# Biaxial strain in the (001) plane as a control on the strain normal to the plane of Y2Sc2InN5 (I4mm)

This search targets a strain normal to the plane of 2.1 %, within 0.2 %, for Y2Sc2InN5 (I4mm). The variable is the biaxial strain in the (001) plane, and PBE calculations in SIESTA 5.4.2 supply each value. Runs are available at -2, -1, +1 and +2 % and at no other settings.

A first run at +1 % returns -0.7 %.

The search now has a value that is too low. Because a crystal that is stretched in a plane usually gets thinner across it, it turns to -2 %, and this run produces 2.2 %.

The search ends at -2 %, where 2.2 % meets the target after two runs.

Interpolation between the runs puts exactly 2.1 % at about -1.90 %.